I looked for the biaxial strain in the (001) plane at which Al2GaBP4 (Pm) has a minimum direct gap of 1.68 eV, allowing 0.01 eV either way, using HSE06@PBE in GPAW. The calculations used crystal structures that had previously been relaxed with PBE. Runs are possible only at the following settings: -2, -1, 0, +1 and +2 %.

The first run, at 0 %, gave 1.66 eV. This value is too low. As one run does not show which way to go, I tried +2 % next, which gave 1.61 eV. The last two runs, joined by a straight line, suggest about −0.8 %. At −1 %, the nearest setting available, the result was 1.68 eV. As this is within the tolerance, no further runs were needed. The search took three runs in total.

For completeness, the table below gives every run, in the order in which it was carried out.

\begin{tabular}{lr}
\hline
strain (\%) & minimum direct gap (eV) \\
\hline
0 & 1.66 \\
2 & 1.61 \\
-1 & 1.68 \\
\hline
\end{tabular}